**Which of the crystals that contain gallium has the wanted band gap**

A band gap of 2.1 eV, to within 0.2 eV, is wanted from among 15 crystals that contain gallium. The band gap is worked out in ABINIT with PBE, one crystal at a time.

From earlier calculations, the candidates have the following values of volume per atom.

| candidate | structure | volume per atom (Å³) |
|---|---|---|
| LiGaO2 | R-3m | 9.1 |
| GaIn3P4 | P-43m | 25.0 |
| Y2AlGaO6 | R-3 | 10.8 |
| Ba2TaGaO6 | P4/mmm | 13.6 |
| AlGaIn2O6 | P-6m2 | 11.6 |
| AlGaSbN | P-6m2 | 21.0 |
| Al2GaAs3 | P3m1 | 23.6 |
| ScGaO3 | R3c | 10.9 |
| YScAlGaN4 | P2/m | 11.7 |
| Ga2SbP | P-4m2 | 25.2 |
| GaInO3 | P6_3/mmc | 12.0 |
| AlGaO3 | R32 | 9.4 |
| GaSb | P4/mmm | 25.3 |
| AlGaBi2 | P4/mmm | 26.0 |
| Ga3AlN4 | Pm | 11.5 |

Earlier results for crystals that contain gallium show that those with a larger volume per atom mostly have a smaller band gap. This guides the choice here, though the rule is drawn from crystals that contain gallium only.

1. For GaSb, the first candidate, the band gap is 0.0 eV.
2. Since the value is too low, GaInO3 is chosen for its smaller volume per atom of 12.0 Å³. Its result is 1.3 eV.
3. That is too low, so next comes a crystal with a smaller volume per atom: LiGaO2, at 9.1 Å³. It gives 3.8 eV.
4. A straight line through the last two results puts the target at a volume per atom of about 11.1 Å³. Of those left, ScGaO3 comes nearest (10.9 Å³) and gives 3.7 eV.
5. That is too high, so next comes a crystal with a larger volume per atom: AlGaIn2O6, at 11.6 Å³. It gives 1.6 eV.
6. The result falls short. Choosing a smaller volume per atom leads to Ga3AlN4 (11.5 Å³), which gives 2.2 eV.

The crystal matches the target of 2.1 eV, so no further crystals need checking.